For Al3InO6 (R3), we look for the biaxial strain in the (11-20) plane that brings the volume per atom to 9.28 Å³, allowing a deviation of 0.03 Å³, and we do so by running PBEsol calculations in VASP. Here the choice is limited: a run can be performed at -1.5, 0, +1.5 and +3 %, and at no other setting.

We begin at 0 %, where the calculation yields 9.48 Å³. We know that stretching a crystal usually gives it more volume. With the current value too high, this points us toward −1.5 %, and the run there gives 9.29 Å³. The result therefore lies close enough to the target of 9.28 Å³, and we stop after two runs.